**Determination of the pressure that sets the lattice parameter a of BaS (rock salt)**

At which pressure does the lattice parameter a of BaS (rock salt) come to 6.2737 Å, to within 0.0100 Å? Calculations with WC in SIESTA are used to find out. Calculations are available only at the following settings: 0, 1.5, 3 and 6 GPa.

A first calculation at 0 GPa yields 6.3327 Å. The last value is too high. Because pressure usually shortens the lattice parameters, the search moves to 3 GPa. The result there is 6.2226 Å. A straight line through the last two points meets the target at about 1.6 GPa, so the next run is at 1.5 GPa, the nearest available setting. It gives 6.2734 Å. The deviation from the target is within the tolerance, which ends the search.

All runs are summarised below in the order of execution.

| pressure (GPa) | a (Å) |
|---|---|
| 0 | 6.3327 |
| 3 | 6.2226 |
| 1.5 | 6.2734 |